Strain along [110] under uniaxial stress needed for a given volume per atom in InCdTeSe (P4/mmm)

The question here is at which strain along [110] under uniaxial stress the volume per atom of InCdTeSe (P4/mmm) reaches 26.197 Å³, within 0.030 Å³. It is answered with PBEsol calculations in GPAW. Calculations for this entry are available only at 0, +1.5, +3 and +4.5 %.

At 0 %, the starting point, the calculation yields 25.511 Å³. The value so far is too low, and since stretching a crystal usually gives it more volume, the next setting to try is +1.5 %, which gives 25.733 Å³.

A straight line through the last two runs reaches the target at about +4.6 %. The nearest available setting is +4.5 %, which gives 26.206 Å³. With this the result falls inside the tolerance, so no further runs are needed.

Below, the same runs are set out one per row, following the order in which they were made.

| strain (%) | volume per atom (Å³) |
|---|---|
| 0 | 25.511 |
| 1.5 | 25.733 |
| 4.5 | 26.206 |